Among 12 crystals of two elements, I look for one whose bulk modulus is 165.70 GPa within 10.00 GPa. Each candidate gets its own PET-OMAD-S calculation in UPET. Earlier calculations provide the volume per atom for all candidates, as follows.

```
candidate,volume per atom (Å³)
Au7Pd (Cmmm),16.59
RbBr (rock salt),40.09
VW (CsCl type),14.21
Pd3Ir (Cu3Au type),14.31
Cu3Sn (Cu3Au type),13.83
ZrS2 (Pca2_1),19.46
CdS (zinc blende),24.74
TaIr (P4/mmm),15.61
SiPb3 (P-4m2),35.29
Mg2Al5 (C2/m),17.72
InPd3 (I4/mmm),15.65
RhRu3 (Cmcm),13.33
```

The choice follows what earlier results show for crystals of two elements, namely that the bulk modulus tends to fall as the volume per atom rises.

My first run is for VW, and the result is 234.91 GPa. Above the target. A crystal with a larger volume per atom comes next, Mg2Al5 with 17.72 Å³, giving 60.90 GPa. Linear estimate from the last two runs: a volume per atom of about 15.61 Å³. Of those left, TaIr (15.61 Å³) is nearest and gives 278.67 GPa. The straight line through the last two results crosses the target at a volume per atom near 16.70 Å³. The nearest candidate still open is Au7Pd, with 16.59 Å³, and its result is 167.21 GPa. The search ends with Au7Pd, which gives 167.21 GPa. I needed four runs.